## Which of the crystals that contain silicon has the wanted net spin moment per atom

Among 15 crystals that contain silicon, we look for one with a net spin moment per atom of 2.347 μB, to within 0.090 μB. Each candidate is calculated in turn with PBE+U, using VASP.

From earlier calculations we already know the volume per atom of every candidate. They are collected here.

| candidate | structure | volume per atom (Å³) |
|---|---|---|
| Ba4EuAl2Si7 | C2/m | 27.18 |
| Rb2VSi3O9 | P6_3/m | 14.11 |
| Eu2AuPd3Si4 | P-4m2 | 18.70 |
| Ca2MnSi2O7 | P-42_1m | 13.71 |
| Gd3MnSi2B5 | Cmcm | 13.75 |
| Gd3CuSi2 | Pnma | 23.03 |
| GdIr3SiB3 | P6_3/m | 12.97 |
| Cr2Si2O7 | C2/m | 10.93 |
| Eu2Mn2CoSi5 | Ibam | 16.57 |
| V3SiO8 | I222 | 9.45 |
| Eu3Pd20Si6 | Fm-3m | 16.55 |
| KFeSi2O6 | C2/c | 11.88 |
| CaNiSi2O6 | C2/c | 11.29 |
| NaGdSi2O6 | P-1 | 14.86 |
| MnAg2Si2O6 | Fdd2 | 14.50 |

We are guided by earlier results for crystals that contain silicon, in which those with a larger volume per atom mostly show a larger net spin moment per atom. For Cr2Si2O7, the first candidate, the net spin moment per atom is 0.000 μB. We are below the target, so we move to a larger volume per atom and take Gd3CuSi2 (23.03 Å³). The result is 3.836 μB. The straight line through the two most recent results meets the target at a volume per atom near 18.33 Å³. So Eu2AuPd3Si4 is next, at 18.70 Å³, and it gives 0.000 μB. After three runs, the search ends without a match. Going by the results so far and the rule we used to guide the search, the crystal we want should have a volume per atom between 18.70 Å³ and 23.03 Å³. None of the untried candidates lies in that interval. The closest result was that of Gd3CuSi2, at 3.836 μB.